Which biaxial strain in the (100) plane gives Si2GeO6 (C222) a band gap of 4.50 eV, allowing 0.01 eV? The answer comes from calculations with PBEsol, run in GPAW. Runs can only be done at -2, -1, 0, +1 and +2 %. Nothing in between is available.

At 0 %, the first calculation yields 4.41 eV.

The first value lies below the target. Which way to move is not yet known, so a second run follows at -2 %, with 4.50 eV.

The target of 4.50 eV is met within the tolerance, and the search finishes after two runs.